I looked for the biaxial strain in the (001) plane at which the density of BaSe (rock salt) hits 4.84 g/cm³ (tolerance 0.01 g/cm³), using PBE in GPAW. Runs are only available at 0, +0.8, +1.6 and +2.4 %.

Starting at +0.8 %: 4.78 g/cm³.

Stretching a crystal usually lowers its density. With the current value too low, that points to 0 %, and the run there gives 4.84 g/cm³.

Close enough to 4.84 g/cm³, so that ends the search after two runs.